On the share of Al replaced by In required for a given mean nearest-neighbour distance of Al3Ni (R-3m)

The question considered here is which share of Al replaced by In gives Al3Ni (R-3m) a mean nearest-neighbour distance of 2.76 Å, to within 0.01 Å. It is answered with vdW-DF-cx calculations carried out in SIESTA. The set of settings at which calculations were possible is limited to 0, 33.3, 50, 83.3 and 100 %.

A first run is made at 0 %, giving 2.54 Å. A value that is too low at an extreme setting leaves only one direction open. Accordingly, 33.3 % was examined next, and it gave 2.61 Å. The direction was correct but the step too small. A further run at 83.3 % yields 2.73 Å. A straight line through the preceding two runs meets the target at approximately 96 %. Since 100 % is the nearest setting available, the calculation is made there, giving 2.76 Å. Since this agrees with the target of 2.76 Å to within the tolerance, the search concludes after four runs.

The runs described above are collected in the following table, in the order in which they were carried out.

| share replaced (%) | mean nearest-neighbour distance (Å) |
|---|---|
| 0 | 2.54 |
| 33.3 | 2.61 |
| 83.3 | 2.73 |
| 100 | 2.76 |